# A target work function among films that contain germanium

The aim is to find, among 9 films that contain germanium, one with a work function of 4.217 eV, within a tolerance of 0.020 eV. The calculations use PBE in Quantum ESPRESSO and are done one candidate at a time. The table below lists the mean nearest-neighbour distance of each candidate, taken from earlier calculations.

```
candidate	crystal structure	film	mean nearest-neighbour distance (Å)
WSiGe(010)	Cmcm	12.1 Å	2.61
Pt2SiGe(010)	–	12 Å, Ge at the surface	2.42
LaRhGe3(100)	I4mm	4.5 Å	2.63
GeBi2Te2S2(10-11)	R-3m	3.5 Å	2.66
CoNiSiGe(110)	Pmm2	4.5 Å	2.32
Zr2Si3Ge(100)	C2	6.7 Å	2.63
Ni2SiGe(010)	Pmc2_1	5.8 Å	2.28
RuGe(110)	CsCl type	12.9 Å	2.58
MnNi2Ge(110)	Heusler	8.2 Å	2.47
```

In earlier results for films that contain germanium, the work function was mostly smaller when the mean nearest-neighbour distance was larger. The next candidate is chosen with this in mind.

1. We start with CoNiSiGe(110). Its work function is 4.797 eV.
2. Since the result exceeds the target, the next choice is LaRhGe3(100), whose mean nearest-neighbour distance of 2.63 Å is larger. It yields 4.210 eV.

So this is the crystal that was looked for, and no further candidates need to be checked.